Which of the films that contain nitrogen has the wanted minimum direct gap?

Which of 16 films that contain nitrogen has a minimum direct gap of 0.7 eV, within 0.1 eV? We calculate the minimum direct gap with PBE in VASP, one candidate at a time. For each candidate we already have the mean nearest-neighbour distance from previous calculations:

```json
[
  {"candidate": "ScAlN2(11-20)", "crystal structure": "R3m", "film": "11.5 Å", "mean nearest-neighbour distance (Å)": 1.9310},
  {"candidate": "AlBN2(010)", "crystal structure": "Cm", "film": "8.2 Å", "mean nearest-neighbour distance (Å)": 1.5715},
  {"candidate": "YInN2(100)", "crystal structure": "P4/nmm", "film": "3.4 Å", "mean nearest-neighbour distance (Å)": 2.1806},
  {"candidate": "MgGeN2(010)", "crystal structure": "Pna2_1", "film": "13.3 Å", "mean nearest-neighbour distance (Å)": 1.9017},
  {"candidate": "YSc3Al2In3N9(010)", "crystal structure": "–", "film": "7 Å, Al at the surface", "mean nearest-neighbour distance (Å)": 2.1774},
  {"candidate": "AlN(0001)", "crystal structure": "P6_3/mmc", "film": "18.8 Å", "mean nearest-neighbour distance (Å)": 1.9128},
  {"candidate": "GaInAsN(11-20)", "crystal structure": "–", "film": "8 Å, As at the surface", "mean nearest-neighbour distance (Å)": 2.0972},
  {"candidate": "Sc3InN4(010)", "crystal structure": "C2/m", "film": "8.1 Å", "mean nearest-neighbour distance (Å)": 2.1574},
  {"candidate": "AlCuNCl(11-20)", "crystal structure": "P3m1", "film": "9.7 Å", "mean nearest-neighbour distance (Å)": 1.9788},
  {"candidate": "AlIn2N3(100)", "crystal structure": "–", "film": "10 Å, In at the surface", "mean nearest-neighbour distance (Å)": 1.9804},
  {"candidate": "In2AsN(110)", "crystal structure": "–", "film": "9 Å, N at the surface", "mean nearest-neighbour distance (Å)": 2.3240},
  {"candidate": "Al5In2N7(0001)", "crystal structure": "–", "film": "15 Å, In at the surface", "mean nearest-neighbour distance (Å)": 1.9337},
  {"candidate": "YSc4N5(001)", "crystal structure": "I4/m", "film": "6.9 Å", "mean nearest-neighbour distance (Å)": 2.2240},
  {"candidate": "Sc2InN3(10-10)", "crystal structure": "P-3m1", "film": "8.4 Å", "mean nearest-neighbour distance (Å)": 2.0996},
  {"candidate": "Ga2PN(11-20)", "crystal structure": "R3m", "film": "7.1 Å", "mean nearest-neighbour distance (Å)": 2.0303},
  {"candidate": "MgSnN2(11-20)", "crystal structure": "P3m1", "film": "3.5 Å", "mean nearest-neighbour distance (Å)": 1.9694}
]
```

In earlier results for films that contain nitrogen, the mean nearest-neighbour distance and the minimum direct gap mostly move in opposite directions, so a larger mean nearest-neighbour distance points to a smaller minimum direct gap. This guides the choice.

A first calculation for MgGeN2(010) gives 2.1 eV.

Too high. The next choice is YInN2(100), with a larger mean nearest-neighbour distance of 2.1806 Å, and it yields 0.7 eV.

This result meets the tolerance, so this crystal is the one we wanted.